TiNbC2 (R-3m): the share of C replaced by B that gives a lattice parameter a of 3.144 Å within 0.001 Å is sought. Each run uses r2SCAN in VASP. The available settings are 0, 7.14, 12.5 and 25 %, and no others can be run.

Run 1: 7.14 %, result 3.129 Å. Too low, and the direction is not yet known. Second run at 0 %: 3.121 Å.

Drawing a line through the last two results gives about 20.5 %. At 25 % the result is 3.144 Å. The target is met within tolerance after three runs. No further runs.